Here the aim is to adjust the biaxial strain in the (100) plane until the mean nearest-neighbour distance of NbAlRu2 (P4/mmm) comes within 0.001 Å of 2.629 Å. Each run is a calculation with AM05 in VASP. The available settings are limited to -1.5, -1, -0.5 and 0 %, and the answer must be sought among these.

Our starting point is 0 %, which gives 2.640 Å. The current value is too high. From physics we expect the following: stretching a crystal usually moves its atoms apart. Following this, we continue with −0.5 % and obtain 2.634 Å. If we draw a straight line through the last two runs, it meets the target at roughly −0.92 %. We therefore take the nearest available setting, −1 %, and obtain 2.629 Å. Since this value is close enough to the target of 2.629 Å, the search is complete. It took three runs.